Using GPAW 26.7.0 with HSE06@PBE, we search for the biaxial strain in the (001) plane that gives Si3GeO8 (Cmmm) a band gap of 5.82 eV, accepting any result within 0.02 eV of this value. As a preliminary step, the crystal structures had been relaxed with PBEsol, and these structures were then used unchanged. Only the settings -1.6, -0.8, 0, +0.8 and +1.6 % are admissible in the runs, which means that the search proceeds over these values alone.

A first calculation at +1.6 % gives a value of 5.72 eV. With the first run placed at the outermost setting and its result below the target, every remaining candidate lies on one side. The next step is 0 %, and it gives 5.93 eV. Fitting a straight line to the last two results suggests a setting of about +0.84 %. The run at +0.8 %, which is closest to this estimate, gives 5.82 eV. That is close enough to the target, so the search stops at this point, having taken three runs.